Search over biaxial strain in the (100) plane for a chosen density in CsO (Immm)

The density of CsO (Immm) is to be brought to 4.685 g/cm³, within 0.009 g/cm³, by adjusting the biaxial strain in the (100) plane. Each setting is calculated with PET-MAD-S 1.6 using UPET. Calculations are available only at the following settings: -1, 0, +1 and +2 %.

The search begins at 0 %, which gives 4.709 g/cm³. The next run uses +2 % and gives 4.614 g/cm³. This choice follows from the value so far being too high, since stretching a crystal usually lowers its density. The results at 0 % and +2 % lie on either side of the target. A run at +1 %, between them, gives 4.662 g/cm³. The target of 4.685 g/cm³ is bracketed by the neighbouring settings 0 % and +1 %, but neither result lies within the tolerance. The closest is +1 %, which gives 4.662 g/cm³. A linear interpolation between the two results suggests that the target would be reached at around +0.5 %. No setting is therefore selected.

The table below lists every run described above, in the order in which it was carried out.

| strain (%) | density (g/cm³) |
|---|---|
| 0 | 4.709 |
| 2 | 4.614 |
| 1 | 4.662 |